Al2Ga2AsP3 (Pm): matching a target lattice parameter a by varying the pressure

The question was at which pressure the lattice parameter a of Al2Ga2AsP3 (Pm) reached 6.470 Å, within 0.003 Å. We answered it with PBE calculations in GPAW 26.7.0. The available settings were 0, 0.5, 1, 1.5 and 2 GPa. No others could be used.

The search began at 0 GPa, which gave 6.477 Å.

The current value was too high. The next step followed from the fact that pressure usually shortens the lattice parameters. We chose 0.5 GPa. It gave 6.464 Å.

The search ended without a match. 0 GPa and 0.5 GPa sat next to each other, and the target of 6.470 Å lay between their results. Both missed the tolerance. 0.5 GPa was closer and gave 6.464 Å. Straight-line interpolation placed the target near 0.27 GPa.